**The mean nearest-neighbour distance of crystals that contain palladium and the search for a target value**

The question was which of 15 crystals that contain palladium would reach a mean nearest-neighbour distance of 2.507 Å, to within 0.020 Å. To answer it, the mean nearest-neighbour distance was calculated for one candidate after another with MACE-MPA-0, using MACE 0.3.16.

The known mean atomic mass of the candidates is listed in the next table.

```json
[
  {"candidate": "NiPd3Si2Ge2 (Pm)", "mean atomic mass (u)": 72},
  {"candidate": "Mg2ZnPd (P4/mmm)", "mean atomic mass (u)": 55},
  {"candidate": "PdPbF4 (I4/mcm)", "mean atomic mass (u)": 65},
  {"candidate": "PdGe2 (Cmce)", "mean atomic mass (u)": 84},
  {"candidate": "PdPt3Bi3Sb5 (P1)", "mean atomic mass (u)": 161},
  {"candidate": "NiPd7B4 (Cm)", "mean atomic mass (u)": 71},
  {"candidate": "CaZn5CdPd5 (P3m1)", "mean atomic mass (u)": 84},
  {"candidate": "CoPdGe (P6_3/mmc)", "mean atomic mass (u)": 79},
  {"candidate": "PdPt3SiGe (Pmma)", "mean atomic mass (u)": 132},
  {"candidate": "Pd2Ir2SiGe (P-6m2)", "mean atomic mass (u)": 116},
  {"candidate": "Co5Pd3SiGe3 (P3m1)", "mean atomic mass (u)": 72},
  {"candidate": "FePd (R-3m)", "mean atomic mass (u)": 81},
  {"candidate": "Fe3Pd5 (Pm)", "mean atomic mass (u)": 87},
  {"candidate": "Co2Ni2Pd (R-3m)", "mean atomic mass (u)": 68},
  {"candidate": "KYPdO3 (Imm2)", "mean atomic mass (u)": 47}
]
```

Earlier results showed a trend for crystals that contain palladium: those with a higher mean atomic mass mostly had a larger mean nearest-neighbour distance. This guided which candidate was tried. The first candidate was Fe3Pd5, with a calculated mean nearest-neighbour distance of 2.623 Å. Because the result was too high, the search turned to a lower mean atomic mass. NiPd7B4, with a mean atomic mass of 71 u, gave 2.085 Å. Since the result was below the target, I moved to a higher mean atomic mass and took CaZn5CdPd5 (84 u). This gave 2.666 Å. This was too high, so a crystal with a lower mean atomic mass was chosen next: NiPd3Si2Ge2, whose mean atomic mass was 72 u. It gave 2.421 Å. A straight line through the last two results put the target at a mean atomic mass of about 76 u. Of the remaining candidates, CoPdGe came closest, with 79 u, and it gave 2.508 Å. Since this was close enough to 2.507 Å, this crystal was the one looked for and the search ended after five runs.